## NaAlSi (P4/nmm): finding the pressure that gives the wanted density

Our target is a density of 2.293 g/cm³ for NaAlSi (P4/nmm), within 0.010 g/cm³. We vary the pressure and calculate each setting with PET-OMAD-S in UPET. At present the workflow accepts just the settings 0, 2, 4 and 6 GPa.

Our first run uses 0 GPa and returns 2.103 g/cm³. The last run leaves the value too low. It is known that pressure raises the density. Accordingly, the next run takes 2 GPa, giving 2.206 g/cm³. A linear estimate from the last two runs puts the target near 3.7 GPa. We run the nearest available setting, 4 GPa, and get 2.293 g/cm³. This falls within the tolerance, which completes the search in three runs.